The aim is to find the shear strain between [110] and [001] for which Zn2SiO4 (I-42d) has a band gap of 2.653 eV, to within 0.004 eV. Calculations with PBE+D3(BJ), carried out in SIESTA, serve this purpose. The atomic positions and cell shapes were taken from earlier relaxations carried out with PBE. Results can be obtained at 0, +2.25, +4.5 and +6.75 %, and at no other settings.

The starting point is 0 %, which gives 2.746 eV.

A result above the target at the outermost setting leaves only one direction open for the search. The calculation proceeds to +4.5 %, which gives 2.700 eV.

The last run approached the target but did not reach it. Continuing in the same direction, a calculation at +6.75 % returns 2.656 eV.

With this result the target of 2.653 eV is met within the tolerance, and the search is complete.

The table that follows lists each run in the order in which it was made.

| strain (%) | band gap (eV) |
|---|---|
| 0 | 2.746 |
| 4.5 | 2.700 |
| 6.75 | 2.656 |